The aim is to identify the strain along [0001] under uniaxial stress for which GaInCu2O4 (P-3m1) exhibits a transverse strain of 0.40 % within 0.08 %. The calculations employ PBEsol as implemented in VASP. The available runs are restricted to settings of -2, -1, +1 and +2 %.

A first calculation is made at +2 %, giving -0.76 %. The current value is too low. As a crystal that is stretched in one direction usually shrinks across it, the appropriate next setting is +1 %, for which the calculation returned -0.39 %. A linear estimate based on the last two runs places the target near -1.1 %. The closest available setting is -1 %, which yields 0.42 %. With this result inside the tolerance, the search is complete after three runs in total.